The share of Br replaced by Cl at which the lattice parameter a of Bi2I3Br3 (single layer) reaches 7.5963 Å, within 0.0020 Å, was determined from PBE calculations performed with GPAW. Only the settings 0, 33.3, 66.7 and 100 % could be sampled in the calculations.

At 33.3 %, a value of 7.5897 Å was obtained.

A second run at 66.7 % was made to determine the direction, since the first value was too low. It yielded 7.5078 Å.

A step in the opposite direction, to 0 %, was taken because the previous one had increased the deviation. This gave 7.5950 Å.

This is within the tolerance, and the search was therefore ended.